The target is a density of 3.404 g/cm³ for Al2AsP (R3m), within 0.020 g/cm³, and the setting to be found is the share of As replaced by Sb. All runs use PBEsol in VASP. Calculations can be run only at the following settings: 0, 25, 50, 75 and 100 %.

A first run at 0 % gives 3.064 g/cm³. The starting setting sat at the edge of what is available, and the value it produced is too low. That leaves only settings on one side. Running 25 % next gives 3.183 g/cm³. Drawing a straight line through the last two results gives about 71 % for the target. The closest setting that can be run is 75 %. It gives 3.392 g/cm³. This meets the tolerance, and no further runs are needed.